We have 13 crystals of space group I4mm and want the one whose bulk modulus is 190.3 GPa, give or take 4.0 GPa. Using EAM in LAMMPS 22 Jul 2025, we compute the bulk modulus candidate by candidate. The table lists the volume per atom of each candidate, as known from earlier calculations.

| candidate | volume per atom (Å³) |
|---|---|
| CoPdPt | 13.57 |
| Fe2Co2Ni3Pt | 11.36 |
| Au6Pt6WMo3 | 16.53 |
| Fe2Co2Ni | 11.34 |
| Fe2Co6Ni6PdPt | 11.48 |
| Fe2CoNi2 | 11.23 |
| Ta2W2Mo | 16.57 |
| FeNi3Pt | 11.56 |
| Ti3Cu4W | 14.70 |
| CoNiPt | 12.02 |
| CoNiPd | 12.47 |
| Fe2Co2Ni3 | 11.17 |
| AgAu5Pt6 | 16.01 |

We can use a trend from earlier results. For crystals of space group I4mm, the bulk modulus is mostly higher where the volume per atom is larger.

The first candidate, CoPdPt, comes out at 237.9 GPa. Too high, so we move to a smaller volume per atom and try Fe2Co2Ni3 (11.17 Å³), which gives 158.1 GPa. Drawing a straight line through the two latest results, we expect the target near a volume per atom of 12.14 Å³. We take CoNiPt (12.02 Å³) and get 192.5 GPa. This is the crystal we were looking for, found after three runs.